### Reaching a set density in RbAgO (I4/mmm) by changing the biaxial strain in the (100) plane

Target: a density of 4.837 g/cm³ for RbAgO (I4/mmm), with a tolerance of 0.004 g/cm³. We vary the biaxial strain in the (100) plane and calculate each case with r2SCAN in VASP. The settings we can actually compute are -1.5, -1, -0.5 and 0 %, and no others.

The first calculation is at 0 %, and it gives 4.748 g/cm³. The current value is too low, and stretching a crystal usually lowers its density. So the next run uses -1 %. The result is 4.805 g/cm³. A straight line through the last two runs reaches the target at about -1.56 %. The nearest available setting is -1.5 %, and it gives 4.834 g/cm³. That is inside the tolerance. No further runs are needed.